Finding the strain along [100] under uniaxial stress that gives YAlGa2N4 (Pm) a set band gap

The band gap of YAlGa2N4 (Pm) depends on the strain along [100] under uniaxial stress. We look for the setting that gives 1.259 eV, within 0.007 eV. Each run uses revTPSS in VASP. We take the structures as relaxed with PBEsol. Only a fixed set of settings is available: -1.6, -0.8, 0, +0.8 and +1.6 %.

The search starts at 0 %, with a result of 1.272 eV. Too high. To find the direction we need a second point. At −1.6 % the result is 1.199 eV. The target falls between the runs at −1.6 % and 0 %. We test −0.8 % in between. The result is 1.236 eV. The target of 1.259 eV sits between the results of −0.8 % and 0 %, two adjacent settings. Neither is close enough. So the search stops here. The nearer one is 0 %, which gives 1.272 eV. A straight line between them meets the target at about −0.29 %.